## Search among crystals that contain lead for a specified formation energy

A formation energy of -2.215 eV/atom, within 0.100 eV/atom, was sought among 16 crystals that contain lead by calculating one candidate at a time with RPA@r2SCAN in VASP 6.6.1. The structures used had been relaxed beforehand with r2SCAN. Known values of mean atomic mass for the candidates are given in the table.

```json
[
  {"candidate": "SrGe2PbO6 (Fm-3m)", "mean atomic mass (u)": 53.61},
  {"candidate": "PbS2 (I4/mcm)", "mean atomic mass (u)": 90.44},
  {"candidate": "HfSnPb2O6 (P4/mmm)", "mean atomic mass (u)": 80.76},
  {"candidate": "BaPbO3 (cubic perovskite)", "mean atomic mass (u)": 78.51},
  {"candidate": "BaPb2 (CdI2 type)", "mean atomic mass (u)": 183.91},
  {"candidate": "Sn2PbSe3 (P-3m1)", "mean atomic mass (u)": 113.59},
  {"candidate": "Sr3PbO4 (Pm-3m)", "mean atomic mass (u)": 66.76},
  {"candidate": "CdPbSe2 (P4/mmm)", "mean atomic mass (u)": 119.39},
  {"candidate": "SiPbP2 (I-42d)", "mean atomic mass (u)": 74.31},
  {"candidate": "SrPb2 (CdI2 type)", "mean atomic mass (u)": 167.34},
  {"candidate": "Ba2ZrPbO6 (Fm-3m)", "mean atomic mass (u)": 66.91},
  {"candidate": "CdPbS2 (P4/mmm)", "mean atomic mass (u)": 95.93},
  {"candidate": "Mg2PbS3 (P-3m1)", "mean atomic mass (u)": 58.66},
  {"candidate": "ZrSnPb2O6 (P4/mmm)", "mean atomic mass (u)": 72.03},
  {"candidate": "Sn2PbTe3 (P-3m1)", "mean atomic mass (u)": 137.90},
  {"candidate": "Sc2ZrPbO6 (R32)", "mean atomic mass (u)": 48.43}
]
```

The selection was guided by earlier results for crystals that contain lead, in which a higher mean atomic mass is mostly accompanied by a higher formation energy. First, BaPb2 was calculated, yielding a formation energy of -0.544 eV/atom. Too high a result led to the choice of a crystal with a lower mean atomic mass, namely CdPbSe2 (119.39 u), which yielded -0.556 eV/atom. A crystal with a lower mean atomic mass was needed after this high value, and Sc2ZrPbO6, at 48.43 u, was calculated, giving -3.050 eV/atom. A straight line through the last two results places the target at a mean atomic mass of about 72.19 u. Of the remaining candidates, ZrSnPb2O6 comes nearest (72.03 u), and it gave -2.125 eV/atom. Since the result corresponds to the target of -2.215 eV/atom, this crystal was taken as the one sought.